The question here is which pressure brings the elastic constant C44 of LiF (rock salt) to 64 GPa, with a tolerance of 1 GPa. The runs were done with PBEsol in VASP 6.6.1. Only the settings 0, 5, 10, 15 and 20 GPa are available for runs.

At 0 GPa, the first result is 62 GPa. Starting from an extreme setting gave a value that is too low. That leaves settings on one side only, and the next run, with 10 GPa, gives 71 GPa. Since the target falls between the runs at 0 GPa and 10 GPa, the next run is at 5 GPa, in between. The result is 67 GPa. No setting meets the target of 64 GPa. The neighbouring settings 0 GPa and 5 GPa give results on either side of it, but neither falls within the tolerance. The closer one is 0 GPa, with 62 GPa. A straight line between the two results reaches the target at about 2.0 GPa.